**Search among crystals that contain potassium for a target density**

Among 14 crystals that contain potassium, which one has a density of 6.7 g/cm³, within 0.2 g/cm³? SevenNet-0 calculations in SevenNet are run for one candidate at a time. Known mean atomic mass for each candidate:

| candidate | structure | mean atomic mass (u) |
|---|---|---|
| KSrTiBiO6 | F-43m | 48 |
| KAgO | I4/mmm | 54 |
| KPbAs | P4_2/mmc | 107 |
| K2MgCl4 | I4/mmm | 35 |
| K5LiF6 | P-3m1 | 26 |
| KH | rock salt | 20 |
| KBi2 | cubic Laves | 152 |
| KLaZr2O6 | Amm2 | 46 |
| KSrSiO3F | P-6m2 | 32 |
| K2LaScNb4O12 | I4/mmm | 41 |
| K5NaS3 | P-62m | 35 |
| K2TeBrF6 | Fm-3m | 40 |
| K2CoNiO4 | P-3m1 | 32 |
| KScRu2O6 | Amm2 | 38 |

Earlier results for crystals that contain potassium show that a higher mean atomic mass mostly goes with a higher density. This guides the choice.

K2TeBrF6 is calculated first. It gives 2.8 g/cm³. Too low, so the search moves to a higher mean atomic mass. KPbAs has 107 u and gives 5.0 g/cm³. The result is below the target. KBi2 has a higher mean atomic mass (152 u) and is tried next. It gives 6.8 g/cm³. That matches 6.7 g/cm³. Search done after three runs.